**Solution: a crystal among crystals that contain cadmium with a set formation energy**

Problem: find a crystal among 14 crystals that contain cadmium with a formation energy of -0.819 eV/atom, within 0.060 eV/atom. Method: calculate the formation energy with r2SCAN in VASP, candidate by candidate. The table below lists the mean nearest-neighbour distance of every candidate, taken from earlier calculations.

| candidate | structure | mean nearest-neighbour distance (Å) |
|---|---|---|
| MgZnCdSe3 | P3m1 | 2.530 |
| AlTlCdTe4 | I-4 | 2.705 |
| CdSnSe2 | P4/mmm | 2.921 |
| LiCdSb | P6_3mc | 2.877 |
| BeCd5Se3S3 | P3m1 | 2.482 |
| Cd2Sn3O8 | C2/m | 2.087 |
| Cd4CBr4 | I4/mmm | 2.671 |
| K2CdSe2O6 | R-3m | 1.959 |
| Mg2ZnCdSe2S2 | Cm | 2.601 |
| Na2CdSiO4 | C222_1 | 1.864 |
| InCdS2Br | C2/m | 2.640 |
| Cd4HgTe3Se2 | Imm2 | 2.757 |
| Mg3Zn2CdTe6 | Cm | 2.725 |
| Cd2AsI | P-6m2 | 2.921 |

Earlier results for crystals that contain cadmium show that those with a larger mean nearest-neighbour distance mostly have a higher formation energy. This guides the choice.

1. For the first candidate, Cd4HgTe3Se2, the calculation gives -0.540 eV/atom.
2. The value exceeds the target, which points to a crystal with a smaller mean nearest-neighbour distance. Mg2ZnCdSe2S2 has 2.601 Å, and its calculation gives -1.069 eV/atom.
3. The linear estimate from the last two results is a mean nearest-neighbour distance of about 2.675 Å. Of the crystals left, Cd4CBr4, at 2.671 Å, is nearest, and it gives -0.284 eV/atom.
4. From a straight line through the two latest results, we expect the target near a mean nearest-neighbour distance of 2.623 Å. The nearest remaining candidate is InCdS2Br, with 2.640 Å, which gives -0.859 eV/atom.

This is the crystal we were looking for, so the search ends here.